The effective electron mass of 8 crystals of space group R-3m is computed candidate by candidate at the PBE level in FLEUR MaX-R8.1 until a value of 0.44 mₑ within 0.01 mₑ is obtained. All calculations were carried out on structures previously relaxed with PBEsol.

Below, the candidates are given with the minimum direct gap known from earlier calculations.

\begin{tabular}{lr}
\hline
candidate & minimum direct gap (eV) \\
\hline
Zn2Al3GaO8 & 3.7 \\
MgZnSe2 & 0.7 \\
NaInO2 & 2.2 \\
KLuS2 & 3.1 \\
RbLuS2 & 3.0 \\
CsLuS2 & 2.7 \\
BaSnS2 & 1.4 \\
CaPbTe2 & 1.5 \\
\hline
\end{tabular}

Earlier results for crystals of space group R-3m show that a larger minimum direct gap mostly goes with a larger effective electron mass, and this trend is used to guide the choice of candidates. A value of 0.29 mₑ is obtained for BaSnS2, the first candidate. The value falls short of the target, so a candidate with a larger minimum direct gap is chosen. For CsLuS2 (2.7 eV), 0.44 mₑ is obtained. This crystal is therefore the one sought, and the search was ended after two runs.